Which pressure brings the volume per atom of Ga2InP3 (Imm2) to 20.71 Å³, within 0.09 Å³, was established by successive PET-OMAD-S calculations with UPET. Calculations are available only at 0, 2, 4 and 8 GPa, so the search is confined to these settings.

The value obtained at 8 GPa, the starting point, is 19.90 Å³.
Because pressure lowers the volume per atom, a result that is too low points to the side of the range where 4 GPa lies, and the run at that setting gave 20.72 Å³.
This lies within the tolerance, and the search ended there.
Interpolated between the runs, the setting for exactly 20.71 Å³ lies at about 4.05 GPa.